### Target bulk modulus: a search among crystals that contain scandium

We are looking among 10 crystals that contain scandium for one with a bulk modulus of 62.79 GPa, give or take 6.00 GPa. Candidates are calculated one by one with LDA in CP2K 2026.2. For each candidate, the formation energy from earlier calculations is listed below.

```json
[
  {"candidate": "ScAlBi2O6 (P-6m2)", "formation energy (eV/atom)": -2.2852},
  {"candidate": "ScGa2InO6 (P-3m1)", "formation energy (eV/atom)": -2.5045},
  {"candidate": "CaScSiH (P-6m2)", "formation energy (eV/atom)": -0.5308},
  {"candidate": "ScInN2 (P-4m2)", "formation energy (eV/atom)": -1.0947},
  {"candidate": "ScInGeTe4 (R3m)", "formation energy (eV/atom)": -0.5449},
  {"candidate": "ScSe (rock salt)", "formation energy (eV/atom)": -1.7795},
  {"candidate": "ScAlO3 (R3c)", "formation energy (eV/atom)": -3.6287},
  {"candidate": "YScP2 (P4/mmm)", "formation energy (eV/atom)": -1.6410},
  {"candidate": "LaSc2S4I (P4/mmm)", "formation energy (eV/atom)": -1.9559},
  {"candidate": "Sc2TeSe2 (R3m)", "formation energy (eV/atom)": -1.5715}
]
```

Within crystals that contain scandium, the bulk modulus is mostly lower when the formation energy is higher, based on earlier results. We lean on that here.

For the first candidate, ScInN2, the bulk modulus is 150.27 GPa. Too high. Next is CaScSiH, whose formation energy is higher at -0.5308 eV/atom, and it gives 64.30 GPa. The search is done, since this crystal is the match. Total: two runs.